I want to find which of 12 crystals of space group P3m1 has a maximum zone-centre phonon frequency without LO shift of 234.7 cm⁻¹, within 20.0 cm⁻¹. I calculate the maximum zone-centre phonon frequency without LO shift for one candidate at a time with SevenNet-0 in SevenNet. Here is the mean nearest-neighbour distance of each candidate, as known from earlier work:

```
candidate   mean nearest-neighbour distance (Å)
SiGe4Pb3                                 2.6567
Zn5HgO6                                  2.0206
MgZn2Cd3O6                               2.0639
Cu5AuBr6                                 2.4469
Hg2SeS                                   2.6307
Ti2CuAg                                  2.7218
GaInCuAgO4                               2.0149
TaWMoP3                                  2.4738
ZrHfVN3                                  2.1805
Si5SnC6                                  1.9156
Ga3As2P                                  2.4289
Zn3GeO4                                  2.0047
```

Among crystals of space group P3m1, a larger mean nearest-neighbour distance has mostly gone with a lower maximum zone-centre phonon frequency without LO shift in earlier results, so I let that guide the choice.

Starting with SiGe4Pb3, I get a maximum zone-centre phonon frequency without LO shift of 336.3 cm⁻¹. The result is above the target, so I picked Ti2CuAg, with a larger mean nearest-neighbour distance of 2.7218 Å. Result: 239.2 cm⁻¹. Good enough: this crystal meets the target, and it took two runs.